The question is at which share of Pd replaced by Pt the formation energy of Pd2SiGe (Cm) reaches -0.523 eV/atom, within 0.004 eV/atom. I approached it with MACE-MPA-0 calculations in MACE 0.3.16. Please keep in mind that only 0, 25, 50, 87.5 and 100 % can be computed. Intermediate settings are not accessible.

At 50 %, the calculation gives -0.550 eV/atom. The value is below the target. Since one point does not indicate the direction, I tried 87.5 % next, which gave -0.580 eV/atom.

A straight line through the last two runs reaches the target at about 16 %. The nearest available setting is 25 %, which gave -0.523 eV/atom. With the result inside the tolerance, the search stops at this point.

Below is a summary of every run mentioned above, listed in the order in which it was made.

| share replaced (%) | formation energy (eV/atom) |
|---|---|
| 50 | -0.550 |
| 87.5 | -0.580 |
| 25 | -0.523 |